Search over the thickness of a film with (110) faces for AlAgSe2 (I-42d), target mean nearest-neighbour distance 2.4055 Å, tolerance 0.0010 Å. Method PBEsol, program VASP. Settings that can be run are limited to 4.2, 6.3, 8.4 and 10.4 Å.

Starting at 8.4 Å, the result is 2.4131 Å. The value is above the target, and the direction is not yet known. Second run at 6.3 Å gives 2.4058 Å. The target was 2.4055 Å, and this result is within tolerance. Done.